At which biaxial strain in the (001) plane does the in-plane stress of Rb2Zn3GeAs4 (C222) reach -1.2 GPa, within 0.1 GPa? We answer this with PET-MAD-S 1.6 calculations in UPET 0.3.1. Settings available for runs: -2, -1, +1 and +2 %. Intermediate values are not covered.

At -1 %, the calculation gives -0.6 GPa.

The current result is too high, and more stretching needs more tensile stress. The search therefore moves to -2 % and obtains -1.2 GPa.

That is close enough to the target of -1.2 GPa, and no further runs are needed.